Target for HfTi2VO8 (P2): volume per atom of 10.41 Å³, tolerance 0.01 Å³. The setting varied is biaxial strain in the (010) plane. Calculations use PBEsol in the unnamed plane-wave code. The available settings are -0.8, 0, +0.8 and +1.6 %, and no others can be run.

Run 1: 0 %, result 10.49 Å³.

Current result: too high. Because stretching a crystal usually gives it more volume, −0.8 % is the setting to try next. The run gives 10.41 Å³. This result is close enough to 10.41 Å³, and the search ends.